Calculations with PBE+D3(BJ) in CP2K 2026.2 search 14 crystals of space group R3m for a maximum zone-centre phonon frequency without LO shift of 188.59 cm⁻¹, within 20.00 cm⁻¹. One candidate is calculated at a time.

For each candidate, the bulk modulus was calculated earlier. These values appear below.

\begin{tabular}{lr}
\hline
candidate & bulk modulus (GPa) \\
\hline
InBSbAs & 69.42 \\
Cd2SbCl & 26.17 \\
Cd2TeSe & 45.24 \\
LiAlSe2 & 40.15 \\
AlGaIn2Sb4 & 45.60 \\
GaInS2 & 33.96 \\
BiSbS3 & 42.35 \\
GaInSe2 & 26.80 \\
InAlSb2 & 47.51 \\
Ga2In2Bi3As & 41.30 \\
AlBSbAs & 79.53 \\
LiAlS2 & 48.03 \\
Al2SbAs & 60.59 \\
LiAlTe2 & 33.15 \\
\hline
\end{tabular}

Earlier results for crystals of space group R3m show that those with a higher bulk modulus mostly have a higher maximum zone-centre phonon frequency without LO shift. This trend guided the choice of candidates.

The search starts with BiSbS3. The result is 280.27 cm⁻¹. The result is above the target. So the next candidate has a lower bulk modulus: GaInS2, at 33.96 GPa. It gives 333.02 cm⁻¹. For GaInS2, the value went the wrong way. So the bulk modulus alone does not decide the result. The search goes on. The next candidate, Cd2SbCl, has a lower bulk modulus, namely 26.17 GPa, since the last result was too high. Its value is 180.09 cm⁻¹. This is the crystal that was looked for. No further crystals were checked.